The aim is to find the share of Se replaced by Te at which WMoSe3S (Pmn2_1) has a volume per atom of 22.63 Å³, to within 0.20 Å³. Calculations use PBE+D3(BJ) in VASP 6.6.1. The setting can take the values 0, 33.3, 66.7, 83.3 and 100 %, and runs at intermediate settings are not possible.

The first run, at 66.7 %, gives 21.44 Å³.

The first value is too low, and one point gives no direction. The run at 83.3 % returns 22.06 Å³.

The straight line through the last two results meets the target at roughly 99 %. Running at the nearest setting, 100 %, gives 22.70 Å³.

With this, the target is met and the search is complete.